Out of 12 films that contain aluminium, we want one whose minimum direct gap comes to 1.5 eV, with a tolerance of 0.1 eV. The minimum direct gap is computed with PBE in VASP 6.6.1, one candidate after another. From earlier calculations we already know the mean nearest-neighbour distance of every candidate. The values are collected here:

```
candidate           crystal structure   film  mean nearest-neighbour distance (Å)
Al3SbAs2(11-20)                  P3m1  6.3 Å                               2.5054
GaAlP2(11-20)                     R3m  7.8 Å                               2.3517
ZnAlInS4(11-20)                   R3m  7.9 Å                               2.3329
AlGaInAs3(010)                   Imm2  8.3 Å                               2.5057
GaAlN2(11-20)                    P3m1  9.5 Å                               1.8754
Al2GaAs3(100)                   I-4m2  4.0 Å                               2.4181
Al2GaSbAs2(11-20)                P3m1  8.4 Å                               2.5053
AlN(001)                    rock salt  8.1 Å                               2.0215
Al2In3As2P3(11-20)                R3m  6.2 Å                               2.4807
AlGa2As2P(11-20)                 P3m1  8.0 Å                               2.4113
Al4SbAs2P(11-20)                 P3m1  6.1 Å                               2.4440
ScAl2Ga3N6(10-10)                P31m  4.9 Å                               1.8659
```

We can use a trend from earlier results here. For films that contain aluminium, those with a larger mean nearest-neighbour distance mostly have a smaller minimum direct gap.

First we calculate Al2GaSbAs2(11-20) and get 1.3 eV. The value is below the target, so we go to a smaller mean nearest-neighbour distance. Al4SbAs2P(11-20), with 2.4440 Å, gives 0.7 eV. The result for Al4SbAs2P(11-20) breaks the rule of thumb, a reminder that the mean nearest-neighbour distance is not the only factor. The search continues. We are below the target. The next crystal, ZnAlInS4(11-20), has a smaller mean nearest-neighbour distance (2.3329 Å) and gives 1.5 eV. That matches the target within the tolerance, and the search ends with this crystal.